The task is to find the biaxial strain in the (010) plane at which ZrHfN2O (Cm) has a band gap of 3.04 eV, to within 0.01 eV, using calculations with HSE06@PBE in GPAW. The crystal structures used here had been relaxed beforehand with r2SCAN. Only 0, +1.5, +3 and +4.5 % are available as settings for the runs, and any answer must be chosen from among them.

Our first run is at +4.5 %, and it comes out at 2.97 eV. Run one took an extreme setting and fell short. Settings on one side are all that is left. Trying +1.5 % gives 3.04 eV. This lies within the tolerance of the target, so the search ends here.